### Which biaxial strain in the (001) plane gives Ga5InP6 (Cm) the minimum direct gap we want?

For Ga5InP6 (Cm), which biaxial strain in the (001) plane gives a minimum direct gap of 0.708 eV, within 0.020 eV? I find out by running PBE+rVV10L calculations in VASP 6.6.1. For the structures themselves I relied on a prior relaxation with PBE. I can only run the calculations at -1.5, 0, +1.5 and +3 %, so the answer must be picked from these settings.

The first calculation is at 0 %. It gives 1.078 eV.

The value is above the target. With a single run I cannot tell the direction, so I try +1.5 % next and get 0.930 eV.

By a straight line through the two most recent points, the target lies at about +3.8 %. At +3 %, the closest setting I can use, I get 0.716 eV.

That is close enough to 0.708 eV, and the search ends.